We seek the strain along [001] under uniaxial stress at which Ca3TeC (Pm-3m) has a volume per atom of 24.270 Å³, to within 0.020 Å³. The answer comes from PBEsol calculations run in VASP. Calculations are available only at -2.25, -1.5, -0.75 and 0 %.

The first setting tried is -1.5 %. It gives 24.148 Å³. The value so far is too low. It is known that stretching a crystal usually gives it more volume. The next run therefore uses 0 %, which gives 24.390 Å³. Drawing a straight line through the two latest points places the target near -0.74 %. The run is made at -0.75 %, the nearest available setting, and gives 24.283 Å³. With this value the target is reached within the tolerance. The search is complete.